The thickness of a film with (11-20) faces is sought at which LiCuS (P6_3/mmc) has a mean nearest-neighbour distance of 2.2821 Å, within 0.0050 Å, using calculations with r2SCAN in the unnamed code. Calculations are available only at 3.9, 5.8, 7.8 and 9.7 Å.

Starting at 3.9 Å, the result is 2.1935 Å. The value from the first run, made at an extreme setting, lies below the target. With the search thus confined to one side, 7.8 Å follows and gives 2.2788 Å. This falls within the tolerance, which concludes the search.